Search over biaxial strain in the (0001) plane for a target density of Ga3AlN4 (R-3m)

Using PBE in VASP 6.6.1, I searched for the biaxial strain in the (0001) plane at which Ga3AlN4 (R-3m) has a density of 6.275 g/cm³, within 0.010 g/cm³. The answer has to come from runs at -0.75, 0, +0.75 and +1.5 %, as I cannot run at any other setting.

My first run was at 0 %, and the result is 6.438 g/cm³. So far the value is too high. Since stretching a crystal usually lowers its density, I moved to +1.5 %, which gives 6.274 g/cm³. This meets the target: at +1.5 % the result is 6.274 g/cm³, after two runs in all. Between the runs, an interpolation puts exactly 6.275 g/cm³ at about +1.491 %.